# Share of S replaced by Se as a control on the mean nearest-neighbour distance of NbCu3S4 (P-43m)

Using PBE in VASP, we look for the share of S replaced by Se that brings the mean nearest-neighbour distance of NbCu3S4 (P-43m) to 2.3402 Å, allowing a tolerance of 0.0030 Å. No settings other than 0, 25, 50, 75 and 100 % were considered in the runs.

At 25 %, the initial run returns 2.3475 Å. This is too high, and a single run does not show which way to go, so a second run is made at 50 %. It gives 2.3662 Å. Since the value moved in the wrong direction, we turn to 0 %, on the opposite side, which gives 2.3389 Å. With the result now inside the tolerance, the search ends. It required three runs in all. Between the calculated points, exactly 2.3402 Å corresponds to roughly 3.8 %.